Goal: a bulk modulus of 103 GPa, within 6 GPa. Candidates: 12 crystals that contain hafnium. Method: PET-OMat-S in UPET 0.3.1, one candidate per run.

Here is the formation energy for each candidate, taken from earlier calculations.

```
candidate	structure	formation energy (eV/atom)
ZrHf3Si3Ge	Pm	-0.79
Hf2VMn4W	R-3m	-0.16
HfTiPb2N4	Pmc2_1	-0.70
Hf2NbCN2	P3m1	-1.37
HfIr2	cubic Laves	-0.67
Zr5HfC2N4	Pm	-1.57
Hf2VN3	P2_1/m	-1.53
HfNiSi2	Pmn2_1	-0.54
MgHf11Si8	P4/m	-0.74
HfZnGa	P-62m	-0.26
HfVGa4	Pmmm	-0.13
Hf4CN	Cmmm	-0.98
```

For crystals that contain hafnium, a higher formation energy mostly means a lower bulk modulus. We use this to choose the next candidate. The first candidate is HfIr2. Its bulk modulus comes out at 249 GPa. Above the target. Next candidate: Hf2VMn4W, with a higher formation energy of -0.16 eV/atom. Result: 192 GPa. This is too high. So the next crystal should have a higher formation energy. We take HfVGa4, with formation energy -0.13 eV/atom. It gives 100 GPa. This crystal meets the target of 103 GPa. The search ends after three runs.